### Pressure as a means to set the lattice parameter c of TiWO5 (I4mm)

LDA calculations with GPAW 26.7.0 locate the pressure giving TiWO5 (I4mm) a lattice parameter c of 9.068 Å (tolerance 0.010 Å). Calculations are available only at 0, 1.5, 3 and 6 GPa.

At 0 GPa, the result is 9.143 Å.

The result so far is too high. Given that pressure usually shortens the lattice parameters, 1.5 GPa is run next and yields 9.073 Å.

The result lies within tolerance, so the search stops after two runs.